To identify the biaxial strain in the (100) plane giving a density of states near the Fermi level of 0.709 states/eV per atom (tolerance 0.009 states/eV per atom) for VPtTe4 (P2/m), we performed LDA calculations in SIESTA 5.4.2 at several settings. Structural relaxation had been carried out with PBE+D3(BJ) before the present calculations. Runs are available at -3, -1.5, 0, +1.5 and +3 % and at no other settings.

At 0 %, the calculated value is 0.665 states/eV per atom. This is too low, and since a single run does not indicate which direction to take, a second run was performed at +3 %. It gives 0.759 states/eV per atom.

A straight line through the last two runs reaches the target at about +1.4 %. The nearest available setting is +1.5 %, which gives 0.712 states/eV per atom. This meets the target within the tolerance, and the search is therefore complete.